The question is at which biaxial strain in the (0001) plane the effective hole mass of NaLiS2 (P6_3/mmc) reaches 0.739 mₑ, within 0.006 mₑ. We answer it with PBEsol calculations in VASP 6.6.1. Keep in mind that the calculations are available at -3, -1.5, 0, +1.5 and +3 % and at no other settings.

Starting at -3 %, we obtain 0.648 mₑ. We began at the edge of the range of settings, and the value fell short. The search can only continue on the remaining side, and the next candidate is -1.5 %, giving 0.680 mₑ. From a linear estimate through the last two points, the target should be reached at roughly +1.3 %. Running at the nearest setting, +1.5 %, gives 0.737 mₑ. This falls inside the tolerance, so no further runs are needed. In total the search took three runs.